Search for a target maximum zone-centre phonon frequency without LO shift among crystals that contain germanium

This section identifies which of 13 crystals that contain germanium has a maximum zone-centre phonon frequency without LO shift of 323.1 cm⁻¹, within 30.0 cm⁻¹. The maximum zone-centre phonon frequency without LO shift is calculated for one candidate at a time with HISS in the unnamed plane-wave code. The mean nearest-neighbour distance of every candidate is known from earlier calculations and is given in the following table.

| candidate | structure | mean nearest-neighbour distance (Å) |
|---|---|---|
| Ti2SiGeO8 | I-4m2 | 1.712 |
| LiCo2Ge | Heusler | 2.373 |
| TiMnIrGe | F-43m | 2.573 |
| Zr2SiGeO8 | I-4m2 | 1.746 |
| Pd4SiGe | P4/mmm | 2.461 |
| Pt4SiGe | P4/mmm | 2.464 |
| CoGe2 | fluorite | 2.394 |
| Hf2SiGeO8 | I-4m2 | 1.744 |
| ZrMnIrGe | F-43m | 2.674 |
| GeS2 | I-42d | 2.207 |
| TiGe | NiAs type | 2.604 |
| SiGeSn2O8 | I-4m2 | 1.736 |
| CdGeP2 | I-42d | 2.379 |

For crystals that contain germanium, previous results show a lower maximum zone-centre phonon frequency without LO shift in most cases where the mean nearest-neighbour distance is larger. This relation directs the search.

The initial calculation, for GeS2, yields 429.9 cm⁻¹. The value lies above the target. The search therefore moves to LiCo2Ge, with a larger mean nearest-neighbour distance of 2.373 Å, and obtains 530.0 cm⁻¹. With LiCo2Ge, the result moves away from the target, which shows that the mean nearest-neighbour distance is not all that counts. The search is continued. Since the result is too high, TiGe is chosen next for its larger mean nearest-neighbour distance (2.604 Å). Its calculation yields 325.8 cm⁻¹. The result matches the target of 323.1 cm⁻¹ within the tolerance, so this is the crystal that was looked for.